Using PBEsol in VASP, we calculate the effective hole mass of 9 crystals that contain molybdenum one by one until one comes within 0.07 mₑ of 2.26 mₑ. Earlier calculations give the band gap for each candidate:

```json
[
  {"candidate": "BaMoSe4", "structure": "I4_1/a", "band gap (eV)": 0.46},
  {"candidate": "Sr2MoPbO6", "structure": "Fm-3m", "band gap (eV)": 0.33},
  {"candidate": "WMoPb2O8", "structure": "I-4", "band gap (eV)": 2.72},
  {"candidate": "SrMoO4", "structure": "I4_1/a", "band gap (eV)": 3.69},
  {"candidate": "BaMo2Se2O11", "structure": "Cmc2_1", "band gap (eV)": 2.42},
  {"candidate": "Zn3MoN4", "structure": "P2_1", "band gap (eV)": 0.39},
  {"candidate": "AuMo2SbO8", "structure": "P2", "band gap (eV)": 0.71},
  {"candidate": "NbVMoO8", "structure": "Cm", "band gap (eV)": 1.01},
  {"candidate": "CaMoS4", "structure": "I4_1/a", "band gap (eV)": 0.43}
]
```

The choice is guided by a trend seen in earlier results for crystals that contain molybdenum: the ones with a larger band gap mostly have a larger effective hole mass.

Our first calculation is for BaMoSe4. The result is 0.79 mₑ. Too low, so the next candidate should have a larger band gap. We take BaMo2Se2O11 (2.42 eV) and get 3.73 mₑ. That is too high. The next candidate, AuMo2SbO8, has a smaller band gap (0.71 eV) and gives 1.24 mₑ. A linear estimate from the last two results points to a band gap of roughly 1.41 eV. The closest remaining candidate is NbVMoO8, at 1.01 eV, which gives 2.10 mₑ. We stopped here without a match. Going by the results so far and the rule we searched with, the crystal we want should have a band gap between 1.01 eV and 2.42 eV, but none of the untried candidates falls in that range. The closest we got was NbVMoO8, at 2.10 mₑ.